AlN (P6_3/mmc): adjusting the biaxial strain in the (10-10) plane to match a given electronic permittivity

Let us find the biaxial strain in the (10-10) plane at which AlN (P6_3/mmc) reaches an electronic permittivity of 4.655, to within 0.004. We try settings one at a time, calculating each with the unnamed code at the PBE level. For this exercise, a calculation can be done at -1.5, -0.75, 0, +0.75 and +1.5 %, but not in between or beyond these values.

Our first try is at +0.75 %, and it comes out at 4.698. We are above the target and need a second point to find the direction. At +1.5 %, the result is 4.726. The last two runs define a straight line that meets the target at around -0.40 %. At -0.75 %, the closest setting, we get 4.653. That is within the tolerance of the target, so no further runs are needed.

Here is the complete list of runs, in the order in which they were done.

| strain (%) | electronic relative permittivity |
|---|---|
| 0.75 | 4.698 |
| 1.5 | 4.726 |
| -0.75 | 4.653 |